The aim is to find which of 15 crystals that contain iron has a maximum atomic spin moment of 3.087 μB, within 0.050 μB. The maximum atomic spin moment is calculated with LAK in VASP, one candidate at a time. Structural relaxation was done separately, with r2SCAN, before the properties were calculated.

For each candidate, the density of states near the Fermi level has already been calculated. These values are given in the table that follows.

| candidate | DOS within 0.2 eV of the Fermi level (states/eV per atom) |
|---|---|
| CrAl2FeCo4 (R-3m) | 0.6 |
| Fe2Sb (P4/nmm) | 0.5 |
| Sr2TaFeO6 (P4/mmm) | 0.1 |
| LaAl2FeO6 (P4/mmm) | 0.1 |
| SrYFe2O5 (P4/mmm) | 0.1 |
| FeRuBi2O6 (C2/m) | 0.3 |
| Ti2FeRuO6 (Cm) | 0.1 |
| FeNiPt2 (P3m1) | 1.0 |
| BaYFe2O5 (P4/mmm) | 0.1 |
| Fe3Pt (Cu3Au type) | 0.9 |
| Ba2NbFeO6 (P4/mmm) | 0.1 |
| Al2FeCo4W (R-3m) | 0.3 |
| Sr2NbFeO6 (P4/mmm) | 0.1 |
| FeRuBi2O6 (Cm) | 0.2 |
| La2TiFeO6 (Fm-3m) | 0.2 |

Among crystals that contain iron, a higher density of states near the Fermi level has mostly gone with a smaller maximum atomic spin moment in earlier results, and the search makes use of this. The first calculation is made for Ti2FeRuO6 and yields 3.726 μB. Because the last result is too high, the search moves to a crystal with a higher density of states near the Fermi level, namely Fe2Sb (0.5 states/eV per atom). The result is 2.929 μB. The value falls short of the target. The next choice is Al2FeCo4W, which has a lower density of states near the Fermi level of 0.3 states/eV per atom, and the calculation gives 3.107 μB. This is close enough to the target of 3.087 μB, and the search among the crystals ends here.